# Picking out one of the films with (11-20) faces that contain arsenic by its ionisation energy

Out of 15 films with (11-20) faces that contain arsenic, which one has an ionisation energy of 4.895 eV, within 0.030 eV? We calculate ionisation energy one candidate at a time with PBE in VASP. Here is the mean nearest-neighbour distance of each candidate, from earlier calculations:

| candidate | crystal structure | film | mean nearest-neighbour distance (Å) |
|---|---|---|---|
| Ga2In2AsPN2(11-20) | – | 8 Å, P at the surface | 2.085 |
| GaInSbAs(11-20) | P3m1 | 4.4 Å | 2.548 |
| AgBiAsI(11-20) | P3m1 | 8.5 Å | 2.745 |
| Al2BiAs(11-20) | R3m | 8.6 Å | 2.549 |
| Al3In2As3P2(11-20) | R3m | 6.2 Å | 2.451 |
| Al3SbAsP(11-20) | P3m1 | 8.2 Å | 2.445 |
| Al2Ga3Sb3As2(11-20) | R3m | 6.4 Å | 2.577 |
| K2Sn2SbAs(11-20) | P3m1 | 4.3 Å | 2.930 |
| Ga5As3P2(11-20) | R3m | 6.0 Å | 2.411 |
| AlIn2Sb2As(11-20) | P3m1 | 6.7 Å | 2.686 |
| In2AsN(11-20) | P3m1 | 5.9 Å | 2.269 |
| Al2In3As4P(11-20) | R3m | 8.4 Å | 2.531 |
| Al2Ga2SbAs3(11-20) | R3m | 10.4 Å | 2.499 |
| Al4GaAs5(11-20) | R3m | 8.1 Å | 2.460 |
| Al4SbAs2P(11-20) | R3m | 4.1 Å | 2.406 |

In films with (11-20) faces that contain arsenic, the trend from earlier results is that the ionisation energy is mostly lower where the mean nearest-neighbour distance is larger. We'll let that guide the choice.

Our first calculation is for GaInSbAs(11-20), and it gives 5.190 eV. Too high. Next is AlIn2Sb2As(11-20), whose mean nearest-neighbour distance is larger at 2.686 Å, and it gives 4.796 eV. From a straight line through the last two results, the target sits at about 2.651 Å in mean nearest-neighbour distance. Nearest of the remaining candidates is Al2Ga3Sb3As2(11-20) (2.577 Å), which gives 4.878 eV. So this is the crystal we were looking for.